The volume per atom of ZrHfO4 (Pmmn) as a function of biaxial strain in the (001) plane

The aim of this series is to determine at which biaxial strain in the (001) plane the volume per atom of ZrHfO4 (Pmmn) reaches 11.31 Å³, within 0.03 Å³. Calculations with PBEsol in VASP are used to answer this. Runs are possible at -2, -1, 0, +1 and +2 % and at no other settings.

The initial run was made at 0 % and produced 10.94 Å³. The value obtained so far is too low. Since stretching a crystal usually gives it more volume, the next run was made at +2 %, which gives 11.30 Å³. The tolerance is met, and the search is accordingly closed.